We have 8 crystals that contain tantalum to choose from. We want one with a formation energy of -2.726 eV/atom, give or take 0.100 eV/atom. Each candidate is calculated in turn with SevenNet-0 in SevenNet 0.13.0. The table below gives the known mean atomic mass of each candidate.

| candidate | structure | mean atomic mass (u) |
|---|---|---|
| Li4YTaO6 | C2 | 33 |
| Li2TaNbO6 | C2 | 38 |
| TaSiC2 | P-4m2 | 58 |
| Ta2NbVC2 | P3m1 | 88 |
| TaGe | rock salt | 127 |
| TaW2Si6 | Fmmm | 80 |
| TaAlO4 | P-42_1m | 45 |
| Ta2Co | I4/mcm | 140 |

We can lean on earlier results for crystals that contain tantalum. In those, crystals with a higher mean atomic mass mostly had a higher formation energy. The choice follows this trend. First candidate: Li2TaNbO6. Its formation energy is -2.571 eV/atom. The result is too high. We move to a lower mean atomic mass and take Li4YTaO6 (33 u). It gives -2.660 eV/atom. It meets the target within the tolerance. We have found our crystal.